I want the strain along [111] under uniaxial stress that brings the mean nearest-neighbour distance of KNbO3 (cubic perovskite) to 2.1674 Å, within 0.0002 Å, and I find it through PET-MAD-S 1.6 calculations in UPET. In this workflow I am limited to the settings -1.2, 0, +1.2 and +2.4 %.

I start at −1.2 %, which gives 2.1600 Å. At this point the result was too low. It is known that stretching a crystal usually moves its atoms apart, so the next run used +1.2 % and gave 2.1678 Å. The results at −1.2 % and +1.2 % bracket the target. A run at 0 %, in between, gives 2.1667 Å. The search ends without a match. The target of 2.1674 Å lies between the results for 0 % and +1.2 %, two neighbouring settings, but neither result is within the tolerance. The closest is +1.2 %, with 2.1678 Å. A straight line between the two results reaches the target at about +0.8 %.

Below is the full list of runs described above, from first to last.

| strain (%) | mean nearest-neighbour distance (Å) |
|---|---|
| −1.2 | 2.1600 |
| 1.2 | 2.1678 |
| 0 | 2.1667 |